# A search among point defects in crystals that contain indium for a chosen change in volume per atom

This search aimed to find, among 15 point defects in crystals that contain indium, one whose change in volume per atom came within 0.20 % of -2.73 %. Each candidate was calculated in turn with PET-OMAD-S+D3(BJ) using UPET 0.3.1. For each candidate, the distance to the site's neighbours from earlier calculations is collected in the table below.

```json
[
  {"candidate": "Al6InSb7", "crystal structure": "R3m", "defect": "3.57% Si", "mean distance to neighbours (Å)": 2.442},
  {"candidate": "ZnIn2O4", "crystal structure": "spinel", "defect": "25% Ge", "mean distance to neighbours (Å)": 1.996},
  {"candidate": "In5Sb2As3", "crystal structure": "R3m", "defect": "6.67% Pb", "mean distance to neighbours (Å)": 2.763},
  {"candidate": "Y3Sc2InN6", "crystal structure": "P3m1", "defect": "Mg-doped, cell of 36 atoms", "mean distance to neighbours (Å)": 2.329},
  {"candidate": "LiInO2", "crystal structure": "P4/nmm", "defect": "25% Mg, +1.5% biaxial strain in the (001) plane", "mean distance to neighbours (Å)": 1.916},
  {"candidate": "Al2GaInP4", "crystal structure": "P-4m2", "defect": "6.25% Bi", "mean distance to neighbours (Å)": 2.609},
  {"candidate": "Ga2InP3", "crystal structure": "I-4m2", "defect": "16.7% Si", "mean distance to neighbours (Å)": 2.454},
  {"candidate": "InN", "crystal structure": "wurtzite", "defect": "6.25% S", "mean distance to neighbours (Å)": 2.488},
  {"candidate": "Sc4In3N7", "crystal structure": "C2/m", "defect": "Cd-doped, cell of 28 atoms", "mean distance to neighbours (Å)": 2.355},
  {"candidate": "InAgS2", "crystal structure": "I-42d", "defect": "Zn-doped, cell of 32 atoms", "mean distance to neighbours (Å)": 2.298},
  {"candidate": "InAlN2", "crystal structure": "P3m1", "defect": "Si-doped, cell of 36 atoms", "mean distance to neighbours (Å)": 1.773},
  {"candidate": "InSb", "crystal structure": "I-4m2", "defect": "12.5% Sn, +1% biaxial strain in the (001) plane", "mean distance to neighbours (Å)": 2.844},
  {"candidate": "GaIn2As3", "crystal structure": "I-4m2", "defect": "Se-doped, cell of 30 atoms", "mean distance to neighbours (Å)": 2.630},
  {"candidate": "Ga5InSb4As2", "crystal structure": "P3m1", "defect": "S-doped, cell of 36 atoms", "mean distance to neighbours (Å)": 2.518},
  {"candidate": "GaInO3", "crystal structure": "R-3", "defect": "12.5% Si", "mean distance to neighbours (Å)": 1.832}
]
```

For point defects in crystals that contain indium, a larger distance to the site's neighbours had mostly coincided with a larger change in volume per atom in earlier results, so candidates were selected with this in mind. First, Mg-doped Y3Sc2InN6 was calculated, with a result of -1.28 %. The value exceeded the target, and ZnIn2O4 with 25% Ge, whose distance to the site's neighbours of 1.996 Å was smaller, was calculated next. It gave -2.63 %. It was thus the crystal the search had aimed at, and no further candidates were examined.